The aim is to find the strain along [11-20] under uniaxial stress at which TaSi5SnC5 (P3) has a density of 5.60 g/cm³, within 0.01 g/cm³. The runs use PBE in VASP 6.6.1. The possible settings are -3, -1.5, 0, +1.5 and +3 %. Values between them were not calculated.

At 0 %, the first result is 5.57 g/cm³. The last result was too low. In general, stretching a crystal usually lowers its density. This led to -3 % as the next setting, with a result of 5.64 g/cm³. By a linear estimate, the target lies at about -1.3 %. The run is made at -1.5 %, the nearest possible setting. It yields 5.60 g/cm³. This is within the tolerance, and the search ended.